We seek the biaxial strain in the (001) plane at which CsRb3Se6 (Cm) has a density of 4.459 g/cm³, within 0.009 g/cm³. The answer comes from PBEsol calculations in VASP 6.6.1. The available settings are -4.5, -3, -1.5 and 0 %. No others can be used.

A first run at -4.5 % gives 4.502 g/cm³. The current result is too high. Because stretching a crystal usually lowers its density, the search turned to -1.5 %, which gave 4.398 g/cm³.

By a linear estimate from the last two runs, the target lies near -3.3 %. The closest setting is -3 %. Its result is 4.460 g/cm³. This meets the target of 4.459 g/cm³ within the tolerance. The search ends after three runs.

All runs described above are listed here in order.

| strain (%) | density (g/cm³) |
|---|---|
| -4.5 | 4.502 |
| -1.5 | 4.398 |
| -3 | 4.460 |